### Setting the mean nearest-neighbour distance of CdGeP2 (I-42d) by varying the share of P replaced by As

Sought: the share of P replaced by As that brings the mean nearest-neighbour distance of CdGeP2 (I-42d) to 2.4332 Å, within 0.0040 Å. Each run uses PET-MAD-S 1.6 in UPET. The choice is limited to 0, 25, 50, 75 and 100 %, since calculations are possible at these settings and at no others.

First, 100 %: the run gives 2.4984 Å.

The search began at the limit of the available settings, and the result there was too high. With only one direction left open, the next run took 50 % and returned 2.4305 Å.

Since the result is within the tolerance, the search ends.